**Notes on shear strain between [0001] and [1-100] and the target mean nearest-neighbour distance of Ge (P6_3/mmc)**

Goal for Ge (P6_3/mmc): find the shear strain between [0001] and [1-100] that gives a mean nearest-neighbour distance of 2.4408 Å, to within 0.0006 Å. Runs are done in LAMMPS 22 Jul 2025 at the Tersoff level. We can set up runs at 0, +1.5, +3 and +4.5 % and at no other setting.

Beginning with 0 %, the value comes out at 2.4494 Å.
With the first run at the end of the range and the result too high, the search can only go one way. +3 % comes next and gives 2.4410 Å.
Close enough to 2.4408 Å. Stopped after two runs.